At what biaxial strain in the (001) plane does Si2Ge3Sn (Cc) have a strain normal to the plane of 0.4 %, within 0.1 %? PET-MAD-S 1.6 runs in UPET are used to find out. At -1.5, -0.75, +0.75 and +1.5 % a run is possible, and at no other setting.

The first run, at +1.5 %, gives -0.8 %. The value so far is too low. Since a crystal that is stretched in a plane usually gets thinner across it, the next setting is -0.75 %. It gives 0.4 %. Close enough to 0.4 %. The search stops after two runs.